**Targeting a given effective electron mass within crystals that contain tin**

The question is which of 16 crystals that contain tin has an effective electron mass of 0.445 mₑ, within 0.060 mₑ. The effective electron mass is calculated with mBJ in VASP 6.6.1, one candidate at a time. The crystal structures had been relaxed beforehand with HSE06.

The table below lists the band gap of every candidate, taken from earlier calculations.

| candidate | structure | band gap (eV) |
|---|---|---|
| SrSnO3 | Imma | 3.45 |
| MgAg2SnSe4 | I-42m | 0.97 |
| Li8TiSnO8 | Amm2 | 5.36 |
| Li8GeSnO8 | Amm2 | 5.28 |
| Zr2TiSnO8 | C222 | 4.14 |
| SnSe2 | I-42d | 2.21 |
| GeSnS4 | I-4 | 3.20 |
| SnS2 | I-42d | 2.98 |
| SrCaSn2O6 | P4/mmm | 3.13 |
| Li8SnPbO8 | Amm2 | 3.49 |
| SnSeS | Pc | 2.49 |
| Ba3Ti2SnO9 | P-3m1 | 3.39 |
| BaSnO3 | cubic perovskite | 2.31 |
| Li8SiSnO8 | Amm2 | 5.35 |
| CaSn2PbO6 | P4/mmm | 3.14 |
| SnSeS | I2_12_12_1 | 2.54 |

Within crystals that contain tin, those with a larger band gap have mostly shown a larger effective electron mass in earlier results, and the selection follows this rule. The search opens with Zr2TiSnO8, at 3.849 mₑ. Since the result exceeds the target, the next choice is MgAg2SnSe4, whose band gap of 0.97 eV is smaller. It yields 0.210 mₑ. The value is too low, which points to a larger band gap. The next candidate, SnSe2 at 2.21 eV, gives 0.441 mₑ. The search therefore ends here, with this crystal as the one sought.